Using the unnamed code with PBE+D3(BJ), we calculate the bulk modulus of 13 crystals of space group R-3m, one at a time, until one reaches 47 GPa within 1 GPa. For each candidate, the mean nearest-neighbour distance is already known from earlier calculations:

<table>
<tr><th>candidate</th><th>mean nearest-neighbour distance (Å)</th></tr>
<tr><td>CdCl2</td><td>2.652</td></tr>
<tr><td>Bi2Te2Se</td><td>3.057</td></tr>
<tr><td>Nb2Mo2O11</td><td>1.812</td></tr>
<tr><td>Sb2Se3</td><td>2.836</td></tr>
<tr><td>Bi2Te2S</td><td>3.010</td></tr>
<tr><td>Sb2Te3</td><td>3.034</td></tr>
<tr><td>MnPbI4</td><td>3.065</td></tr>
<tr><td>NaAsSe2</td><td>2.766</td></tr>
<tr><td>Bi2S3</td><td>2.778</td></tr>
<tr><td>Bi2Te2O</td><td>2.821</td></tr>
<tr><td>Bi2Te3</td><td>3.103</td></tr>
<tr><td>As</td><td>2.535</td></tr>
<tr><td>In2Se3</td><td>2.720</td></tr>
</table>

Earlier results for crystals of space group R-3m show that those with a larger mean nearest-neighbour distance mostly have a lower bulk modulus, which guides our choice among them.

Our first calculation, for Bi2Te2Se, yields 38 GPa. The result is below the target. Next is NaAsSe2, with a smaller mean nearest-neighbour distance of 2.766 Å, giving 47 GPa. This crystal fits the search, and no further candidates need to be checked.